Using RPBE in Quantum ESPRESSO, we calculated the band gap for one candidate at a time in order to find which of 15 crystals of three elements reaches 2.89 eV within 0.10 eV. The crystal structures used in these calculations had previously been relaxed with PBE.

Below, the candidates are listed together with their previously known mean atomic mass.

\begin{tabular}{lrr}
\hline
candidate & structure & mean atomic mass (u) \\
\hline
ZnSiO3 & C2/m & 28.29 \\
Zn4SeS3 & Amm2 & 54.58 \\
Ni5CuSe6 & R-3 & 69.24 \\
KAgO & I4/mmm & 54.32 \\
Pd2SiGe & P2\_1/m & 78.39 \\
Ag4BrCl3 & Pm-3m & 77.22 \\
KTaO3 & cubic perovskite & 53.61 \\
WMoO6 & Amm2 & 46.97 \\
Co6WMo & P-6m2 & 79.17 \\
AlIn2As3 & I-4m2 & 80.23 \\
ZrHfN2 & Pmmn & 74.43 \\
TiMnO3 & R-3 & 30.16 \\
Li2TiO3 & C2/c & 18.29 \\
Fe3Co2Pt & P4/mmm & 80.08 \\
LuTaO4 & I-4m2 & 69.99 \\
\hline
\end{tabular}

In previous work on crystals of three elements, crystals with a higher mean atomic mass were found for the most part to have a smaller band gap. This observation informed the order in which candidates were examined. We began with Co6WMo, for which the band gap was calculated to be 0.00 eV. With the result below the target, the search moved to TiMnO3, whose mean atomic mass is lower at 30.16 u, and obtained 1.11 eV. The result lies below the target. The next candidate, Li2TiO3, has a lower mean atomic mass (18.29 u) and gave 3.14 eV. To lower the value, a candidate with a higher mean atomic mass was selected. ZnSiO3, with 28.29 u, gave 2.88 eV. As the value lies within the tolerance, this is the crystal sought, found after four runs.